## Which biaxial strain in the (0001) plane gives MoS2 (P6_3/mmc) the mean nearest-neighbour distance we want?

I want the mean nearest-neighbour distance of MoS2 (P6_3/mmc) to come to 2.3738 Å, within 0.0010 Å, and I search for the biaxial strain in the (0001) plane that achieves this with LDA calculations in CP2K. I can only run the calculations at -2, -1, 0, +1 and +2 %, so the answer must be picked from these settings.

My first run, at +2 %, gives 2.3996 Å. The current result is too high. I use the fact that stretching a crystal usually moves its atoms apart to choose the side, and run +1 %. The result is 2.3924 Å. According to a linear estimate from the last two runs, about −1.6 % should hit the target. The nearest available choice is −2 %. It yields 2.3732 Å. This is within the tolerance of the target, so I stop here after three runs.